# Tuning the mean nearest-neighbour distance of CsRbPtCl6 (F-43m) by adjusting the pressure

Calculations with PBE, run in VASP 6.6.1, are used to find the pressure that brings the mean nearest-neighbour distance of CsRbPtCl6 (F-43m) to 2.557 Å, allowing 0.004 Å either way. The calculations can only be run at a fixed set of settings, however: 0, 1.5, 3, 4.5 and 6 GPa.

We begin at 0 GPa, which yields 2.646 Å. So far the value is too high. Since pressure usually brings the atoms closer together, the next setting to try is 1.5 GPa, which gives 2.612 Å.

If the last two results are joined by a straight line, the target lies at about 3.9 GPa. The nearest setting available, 4.5 GPa, gives 2.572 Å. The linear estimate from the two latest runs is about 5.6 GPa. Running at 6 GPa, the nearest possible setting, gives 2.558 Å. Close enough to the target of 2.557 Å, that result ends the search.